### A search among crystals that contain gallium for a prescribed band gap

Which of 13 crystals that contain gallium has a band gap of 1.30 eV (tolerance 0.10 eV)? Candidates are evaluated sequentially with LDA in the unnamed plane-wave code. The volume per atom of the candidates, known from previous calculations, is listed below.

| candidate | structure | volume per atom (Å³) |
|---|---|---|
| Ga3AlN4 | Cm | 10.84 |
| Ga2O3 | R-3c | 9.41 |
| GaIn15O24 | R-3 | 12.53 |
| GaCuSe2 | chalcopyrite | 20.79 |
| Ga2O3 | Cmcm | 8.95 |
| Ga3AlN4 | P-43m | 10.85 |
| GaIn15O24 | C2 | 12.53 |
| GaCo | CsCl type | 11.09 |
| GaP | wurtzite | 19.58 |
| ScGa | Cmcm | 18.69 |
| GaPt | P2_13 | 14.39 |
| GaSb3 | I4/mmm | 23.76 |
| Ga3AlAs4 | P-43m | 22.07 |

Previous results for crystals that contain gallium establish a tendency for the band gap to be smaller where the volume per atom is larger. The search makes use of this. The first calculation, for GaCuSe2, yields 0.17 eV. The last value lies below the target. Moving to a smaller volume per atom, GaPt (14.39 Å³) is calculated, and 0.00 eV is obtained. The rule of thumb fails for GaPt, showing that volume per atom is an incomplete guide. Further candidates are evaluated. Being too low, this result points to a crystal with a smaller volume per atom. The choice falls on Ga2O3 (Cmcm) (8.95 Å³), which yields 1.79 eV. A straight line through the last two results places the target at a volume per atom of about 10.44 Å³. The closest remaining candidate is Ga3AlN4 (Cm) (10.84 Å³), which gives 2.47 eV. The value for Ga3AlN4 (Cm) does not follow the expected dependence on volume per atom. The search proceeds with the remaining candidates. The next candidate, GaIn15O24 (R-3), has a larger volume per atom of 12.53 Å³, chosen because the last result was too high. Its result is 1.22 eV. This is the crystal that was sought, and the search ends.